This search covered 12 point defects in crystals that contain magnesium and sought a defect formation energy of -2.12 eV, within 0.40 eV. Each candidate was calculated individually with LDA using VASP.

The following table lists the candidates together with their outward shift of the neighbours, taken from earlier calculations.

| candidate | crystal structure | defect | mean outward shift of neighbours (Å) |
|---|---|---|---|
| MgAl2 | P-3m1 | Al-on-Mg antisite, cell of 27 atoms | -0.026 |
| Mg4Se3S | R3m | Se vacancy (site 2 of 3), cell of 31 atoms | -0.248 |
| MgSiO3 | Pnma | Mg vacancy, cell of 39 atoms | 0.071 |
| Mg2SiGeN4 | Pc | Si-on-Ge antisite, cell of 32 atoms | -0.092 |
| MgZnSn2O6 | R3 | Zn-on-Sn antisite (site 2 of 2), cell of 40 atoms | -0.013 |
| Mg7ZnO8 | Cmmm | Mg vacancy (site 3 of 3), cell of 31 atoms | 0.141 |
| MgSn2Br6 | P-31m | Mg-on-Sn antisite, cell of 27 atoms | -0.246 |
| Mg4Te3Se | P3m1 | Mg vacancy (site 3 of 4), −1% biaxial strain in the (0001) plane, cell of 31 atoms | -0.108 |
| MgCuO2 | I4_1/amd | Mg vacancy, cell of 31 atoms | 0.176 |
| Mg2SiGeO6 | R3 | O vacancy (site 2 of 2), cell of 39 atoms | -0.015 |
| Mg3Hf3Tl2 | Amm2 | Mg-on-Tl antisite (site 1 of 2), cell of 32 atoms | -0.009 |
| Mg2PtO4 | Imma | O vacancy (next to 2 Mg and 2 Pt), cell of 27 atoms | -0.007 |

Among point defects in crystals that contain magnesium, a larger outward shift of the neighbours had mostly gone with a higher defect formation energy in earlier results, and this was used to select the next candidate. For the O vacancy in Mg2PtO4, calculated first, the defect formation energy came out as 3.80 eV. To lower the result, we selected the Mg-on-Sn antisite in MgSn2Br6, whose outward shift of the neighbours of -0.246 Å was smaller, and obtained -2.21 eV. The search among crystals ended here, as this candidate matched the target within the tolerance.